The volume per atom of AlGaO3 (R3c) as a function of strain along [0001] under uniaxial stress

At which strain along [0001] under uniaxial stress does the volume per atom of AlGaO3 (R3c) reach 9.181 Å³, within 0.004 Å³? We answered this with calculations using PBEsol in Quantum ESPRESSO. Calculations are available only at -0.5, 0, +0.5 and +1 %, so the answer is limited to these settings.

The first run, at -0.5 %, gives 9.102 Å³. The value so far is too low, and since stretching a crystal usually gives it more volume, the next run moved to 0 %, which gave 9.129 Å³. A straight line through the last two runs reaches the target at about +0.96 %. The nearest available setting is +1 %, which gives 9.182 Å³. The result falls within the tolerance, so no further runs are needed. In total the search took three runs.